Among 10 crystals of space group I4_1/a, the search looks for one with a mean nearest-neighbour distance of 2.332 Å, within 0.030 Å. Each candidate is calculated separately with PBEsol in VASP. The mean atomic mass of each candidate is already known and is listed below.

```
candidate  mean atomic mass (u)
YNbO4                        41
KTcS4                        44
HfSnSe4                     102
TiNbS4                       45
SnSiO4                       35
CaMoSe4                      75
GeSnO4                       43
Li4AsH                       17
ScAsO4                       31
KBrO4                        30
```

In crystals of space group I4_1/a, the mean nearest-neighbour distance is mostly larger when the mean atomic mass is higher, as earlier results show. The search uses this trend to pick candidates. Calculation of ScAsO4 comes first and gives 1.798 Å. With the value too low, CaMoSe4 follows, with a higher mean atomic mass of 75 u. It yields 2.439 Å. To lower the result, the search moves to a lower mean atomic mass, choosing KTcS4 (44 u). Its result is 2.315 Å. This crystal is the one that was looked for, and the search ends after three runs.